Search among 10 crystals of space group I-4 that contain arsenic for an elastic constant C11 of 52.37 GPa, within 2.00 GPa. Method: PET-OMAD-S in UPET, one candidate per run. Formation energy from earlier calculations, by candidate:

| candidate | formation energy (eV/atom) |
|---|---|
| Ca2TiGeAs4 | -0.5722 |
| VInCd2As4 | 0.0126 |
| NaLiAsPN4 | -0.4492 |
| GaIn2SbAs4 | -0.0071 |
| VZn2InAs4 | -0.0198 |
| AlIn4SbAs4 | -0.2059 |
| Cd2SiGeAs4 | -0.0762 |
| BeCdSi2As4 | -0.1198 |
| VInHg2As4 | 0.0916 |
| Al5AsP4 | -0.5403 |

Earlier results for crystals of space group I-4 that contain arsenic show that those with a higher formation energy mostly have a lower elastic constant C11. This guides the choice of candidates.

The search begins with Al5AsP4, which gives 125.31 GPa. A candidate with a higher formation energy should bring the value down. The next one is AlIn4SbAs4, whose formation energy is -0.2059 eV/atom, and it gives 79.85 GPa. Linear estimate: target at formation energy ≈ -0.0038 eV/atom. The closest remaining candidate, GaIn2SbAs4 at -0.0071 eV/atom, gives 52.93 GPa. This is the crystal that was sought. The search ends.